Objective: a density of 8.02 g/cm³ ± 0.30 g/cm³ among 15 crystals that contain carbon. Method: PBE in SIESTA 5.4.2, one candidate per run. The mean atomic mass is already known for all candidates and is listed as follows.

```
candidate           mean atomic mass (u)
Ta4AlC3 (P6_3/mmc)                    98
Nb4C3N (P-6m2)                        53
TaNbW2C3 (R3m)                        97
YNi2B2C (I4/mmm)                      40
Nb3V2CN4 (Immm)                       45
Sn7C (P-43m)                         105
SiCO4 (Cc)                            17
Ta5Al2C3 (R-3m)                       99
Mn3InC (Pm-3m)                        58
TaMoCN (P3m1)                         76
Cu3CS (Pmmm)                          47
Nb2WCN2 (P3m1)                        68
Sr2AuC (Cmcm)                         96
HfNbAlC (P-3m1)                       78
WMoCO (P3m1)                          77
```

Guiding rule, from earlier results for crystals that contain carbon: the mean atomic mass and the density mostly rise together, so a higher mean atomic mass points to a higher density.

The first candidate is Cu3CS. Its density comes out as 6.05 g/cm³. The value falls short of the target. Next is Nb2WCN2, which has a higher mean atomic mass (68 u). Result: 10.43 g/cm³. Fitting a straight line to the last two results gives a mean atomic mass near 56 u. Mn3InC, with 58 u, is closest among those left and returns 7.80 g/cm³. This crystal meets the target, and no further candidates need to be checked.